I searched for the share of Cr replaced by Nb at which the distance to the site's neighbours of Cr3Si (Pm-3n) comes to 2.654 Å, with a tolerance of 0.003 Å, running PBEsol in the unnamed plane-wave code. Keep in mind that I can only compute at 0, 4.17, 8.33 and 16.67 %.

First I tried 0 %. That gives 2.595 Å.

A run at one limit of the range gave a value that is too low. The search can only move inward from there. Next comes 8.33 %, with a result of 2.660 Å.

The target lies between the results at 0 % and 8.33 %, so I tried 4.17 %, which is in between. It gives 2.652 Å.

That is within the tolerance, so I stopped there.